**Tuning the lattice parameter a of Zr (hcp) through the pressure**

The goal is to find the pressure at which the lattice parameter a of Zr (hcp) comes to 3.2003 Å, give or take 0.0040 Å. The tool for this is r2SCAN, run in VASP 6.6.1. The calculations could be run only at 0, 2, 4 and 8 GPa.

The search begins at 0 GPa, which gives 3.2466 Å.

So far the value is too high. Physics tells us that pressure usually shortens the lattice parameters. That points the search toward 4 GPa. The run there gives 3.2014 Å.

That counts as a match for 3.2003 Å. The search stops after two runs.